# Screening films with (001) faces that contain boron by their work function

This search asks which of 9 films with (001) faces that contain boron reaches a work function of 4.736 eV, within 0.070 eV. We use PBEsol in GPAW and calculate one candidate at a time. We begin with what earlier calculations tell us: the mean nearest-neighbour distance of every candidate, shown in the table below.

```
candidate,crystal structure,film,mean nearest-neighbour distance (Å)
TiB(001),Pnma,9.1 Å,2.015
Al3B2N5(001),–,"10 Å, B at the surface",1.786
Ta3Nb2B5(001),–,"8 Å, Nb at the surface",2.059
CoWB(001),Pnma,9.8 Å,2.139
Ta3W2B5(001),–,"8 Å, W at the surface",2.054
Co2MoB4(001),Immm,12.4 Å,1.925
YB12(001),Fm-3m,11.2 Å,1.761
MoB(001),Cmcm,9.2 Å,2.035
NiB(001),Cmcm,4.5 Å,1.923
```

Among films with (001) faces that contain boron, earlier results show that the work function is mostly smaller when the mean nearest-neighbour distance is larger. This guided which candidate we tried. The calculation for Al3B2N5(001), the first candidate, gives 7.126 eV. That is too high. The next candidate should have a larger mean nearest-neighbour distance, so we choose Ta3Nb2B5(001), with 2.059 Å, and obtain 3.519 eV. From a linear estimate based on the last two results, a mean nearest-neighbour distance of about 1.967 Å should reach the target. The best match left is Co2MoB4(001), at 1.925 Å, which gives 5.122 eV. Since we are above the target, we look for a larger mean nearest-neighbour distance. For TiB(001) it is 2.015 Å, and the result is 3.724 eV. In all, four runs were made. Read together with the rule behind the search, their results put the mean nearest-neighbour distance of the wanted crystal between 1.925 Å and 2.015 Å. No remaining candidate has a mean nearest-neighbour distance in that range, so the search ends without a result. The closest was Co2MoB4(001), at 5.122 eV.